We sought the biaxial strain in the (100) plane at which the mean nearest-neighbour distance of WMoN2 (Pmc2_1) reaches 2.188 Å, within 0.003 Å, using r2SCAN calculations in the unnamed plane-wave code. Within this study, runs can be made at -3, -1.5, 0, +1.5 and +3 % and at no other setting.

At 0 %, the initial calculation yields 2.160 Å. At this stage the result was too low. It is known that stretching a crystal usually moves its atoms apart, so +1.5 % was chosen next, giving 2.177 Å. From a straight line through the two most recent points, the target lies at roughly +2.5 %. At +3 %, the closest setting available, we obtain 2.190 Å. The result agrees with the target of 2.188 Å within the tolerance, so the search stopped here.